Matching a target minimum direct gap across crystals of four elements

This page follows a search among 11 crystals of four elements for a minimum direct gap of 1.097 eV, within 0.100 eV. Each candidate gets its own r2SCAN calculation in VASP 6.6.1.

Previous calculations supply the volume per atom for all candidates. We list them here.

| candidate | structure | volume per atom (Å³) |
|---|---|---|
| La2YGaO6 | R-3 | 13.562 |
| Zr2SiSnO8 | Imm2 | 11.384 |
| RbYTeO | Pmm2 | 33.660 |
| Sc2BeP2S | P-6m2 | 21.336 |
| Ca3HfTiO7 | I4mm | 12.989 |
| In2SiGeO7 | Cm | 12.503 |
| ZnBeHgTe3 | Cm | 28.421 |
| CaGe2PbO6 | Fm-3m | 10.937 |
| ZnHg3SeS3 | Pm | 25.201 |
| MgCdTeS | P3m1 | 29.073 |
| Mg4ZnCdO6 | P-3m1 | 9.972 |

Among crystals of four elements, a larger volume per atom mostly goes with a smaller minimum direct gap, according to earlier results. This guides which candidate we try. We start with ZnBeHgTe3, which gives 1.347 eV. Since the value is too high, we try MgCdTeS, which has a larger volume per atom (29.073 Å³). It gives 1.145 eV. So this crystal is the one we look for, found after two runs.